Which of the films with (11-20) faces has the wanted minimum direct gap: work so far

The question is which of 13 films with (11-20) faces has a minimum direct gap of 1.310 eV, within 0.100 eV. We calculate the minimum direct gap with PBE in CP2K 2026.2, one candidate at a time.

We start from the mean nearest-neighbour distance of each candidate, which earlier calculations provide:

```json
[
  {"candidate": "RbAsF6(11-20)", "crystal structure": "R-3", "film": "3.9 Å", "mean nearest-neighbour distance (Å)": 1.937},
  {"candidate": "LaAgO2(11-20)", "crystal structure": "R-3m", "film": "3.8 Å", "mean nearest-neighbour distance (Å)": 2.091},
  {"candidate": "AlBPN(11-20)", "crystal structure": "P3m1", "film": "7.9 Å", "mean nearest-neighbour distance (Å)": 1.718},
  {"candidate": "ZnHgS2(11-20)", "crystal structure": "P3m1", "film": "3.9 Å", "mean nearest-neighbour distance (Å)": 2.333},
  {"candidate": "Cd2SeS(11-20)", "crystal structure": "R3m", "film": "8.6 Å", "mean nearest-neighbour distance (Å)": 2.552},
  {"candidate": "GaInAsP(11-20)", "crystal structure": "R3m", "film": "4.1 Å", "mean nearest-neighbour distance (Å)": 2.424},
  {"candidate": "TlSbTe2(11-20)", "crystal structure": "R-3m", "film": "4.5 Å", "mean nearest-neighbour distance (Å)": 2.961},
  {"candidate": "BN(11-20)", "crystal structure": "wurtzite", "film": "7.7 Å", "mean nearest-neighbour distance (Å)": 1.502},
  {"candidate": "KSn2AsBr2(11-20)", "crystal structure": "P-6m2", "film": "4.2 Å", "mean nearest-neighbour distance (Å)": 2.925},
  {"candidate": "BaSrF4(11-20)", "crystal structure": "R-3m", "film": "8.6 Å", "mean nearest-neighbour distance (Å)": 2.520},
  {"candidate": "LaLu2ScO6(11-20)", "crystal structure": "–", "film": "8 Å, Sc at the surface", "mean nearest-neighbour distance (Å)": 2.099},
  {"candidate": "Ag2BrCl(11-20)", "crystal structure": "R-3m", "film": "6.1 Å", "mean nearest-neighbour distance (Å)": 2.792},
  {"candidate": "LuYO3(11-20)", "crystal structure": "P3m1", "film": "5.4 Å", "mean nearest-neighbour distance (Å)": 2.128}
]
```

For films with (11-20) faces, previous results suggest that the mean nearest-neighbour distance and the minimum direct gap tend to move in opposite directions: a larger mean nearest-neighbour distance mostly means a smaller minimum direct gap. The search makes use of this.

1. The search begins with BaSrF4(11-20), with a minimum direct gap of 5.536 eV.
2. The result is above the target, which points to a crystal with a larger mean nearest-neighbour distance. Next is TlSbTe2(11-20) (2.961 Å), giving 1.260 eV.

This crystal is the one we were looking for, so the search stops here.